The surface energy of InN (rock salt) is to be brought to 0.218 J/m² (tolerance 0.006 J/m²) by varying the thickness of a film with (001) faces. Each run uses CHGNet 0.3.0 in the chgnet package. The calculations can be done at 4.6, 7, 9.3 and 11.6 Å and at no other settings.

First run at 9.3 Å: 0.198 J/m². Below target. To find the direction, a second run at 7 Å: 0.221 J/m². The target was 0.218 J/m², and this result is within tolerance. Done.